Search over biaxial strain in the (100) plane for Ni2PtIrSi4 (Pm). Target density of states near the Fermi level: 0.259 states/eV per atom ± 0.002 states/eV per atom. Method PBEsol, program Quantum ESPRESSO. The available settings are -2.4, -1.2, 0, +1.2 and +2.4 %, and no others can be run.

Starting at +2.4 %: 0.339 states/eV per atom.

Starting at an end of the range gave a value that was too high. That leaves settings on one side only. The next run uses 0 % and gives 0.279 states/eV per atom.

Drawing a line through the last two results gives about -0.8 %. At -1.2 % the result is 0.263 states/eV per atom.

The last step helped but fell short. Going on to -2.4 % gives 0.258 states/eV per atom.

This is within tolerance of the target, so the search ends.

An interpolation puts exactly 0.259 states/eV per atom at roughly -2.16 %.